## What biaxial strain in the (001) plane gives HfSiO4 (I4_1/amd) the wanted density

I want the biaxial strain in the (001) plane at which HfSiO4 (I4_1/amd) has a density of 7.08 g/cm³, to within 0.03 g/cm³. The runs are r2SCAN calculations in the unnamed code. My calculations are restricted to -3, -1.5, 0, +1.5 and +3 %, so the answer has to come from those runs.

First run at 0 %: 6.95 g/cm³. The value so far is too low. Since stretching a crystal usually lowers its density, I moved to -3 %, which gives 7.23 g/cm³. From a straight line through the last two runs the target should lie at about -1.4 %. At -1.5 %, the closest I can use, I get 7.09 g/cm³. That is within the tolerance, so I stop here after three runs.